At which pressure does the mean nearest-neighbour distance of HfSn3S8 (P-4m2) reach 2.455 Å, within 0.001 Å? This section answers the question with r2SCAN+D3(BJ) calculations in VASP. The runs can only be made at the following settings: 0, 1.5, 3, 4.5 and 6 GPa.

We start at 0 GPa. This gives 2.463 Å.

We know that pressure usually brings the atoms closer together. With the current value too high, this points to 1.5 GPa as the next setting, which gives 2.459 Å.

The last two runs define a straight line, which crosses the target at about 3.0 GPa. At 3 GPa, the nearest available setting, the result is 2.453 Å.

Since 1.5 GPa and 3 GPa are neighbours and their results bracket 2.455 Å without either being close enough, no setting satisfies the tolerance. We report 3 GPa as the closest, with 2.453 Å, and note that linear interpolation gives about 2.5 GPa for the target.